The task was to determine at which pressure Mg2FeH6 (Fm-3m) has an elastic constant C12 of 69 GPa to within 3 GPa. I answered it with PBEsol runs in Quantum ESPRESSO 7.5. The available settings are limited to 0, 5, 10 and 20 GPa, and I have no runs at any other value.

At 0 GPa, the first result was 39 GPa. I started at the end of the available range and got a value that was too low. That leaves only the settings on one side, and I continued with 10 GPa, which gave 69 GPa. The result lies within the tolerance of the target, so no further runs are needed.